### Selecting from crystals that contain gallium by band gap

Which of 10 crystals that contain gallium has a band gap of 2.44 eV? A deviation of up to 0.10 eV is accepted. The band gap is computed with PBE+D3 in SIESTA 5.4.2, for one crystal after another. The structures used here come from a prior relaxation with LDA. For all candidates, the mean atomic mass is known in advance. It is listed in the following table.

```
candidate,mean atomic mass (u)
Ga2BP3 (Cc),41
Ga3InO6 (R3),42
Al2GaInO6 (R3),33
Ga4B2Sb5P (P1),78
Al3Ga4As7 (Cm),63
AlGaIn2Sb4 (Pmm2),102
GaBSbP (P3m1),58
AlGa2InO6 (R3),38
Ga2BSbP2 (P1),56
GaInO3 (R-3),47
```

Among crystals that contain gallium, a higher mean atomic mass mostly goes with a smaller band gap. The search uses this to choose the next candidate.

The search starts with Al2GaInO6. The result is 3.34 eV. The result lies above the target. The search moves to a higher mean atomic mass. The next candidate is GaInO3, with 47 u. It yields 1.92 eV. From the two latest results, a linear estimate puts the target at a mean atomic mass of 42 u. The next candidate is Ga3InO6, whose mean atomic mass is 42 u. The calculation gives 2.40 eV. Its result matches the target of 2.44 eV within the tolerance. This crystal is the one sought.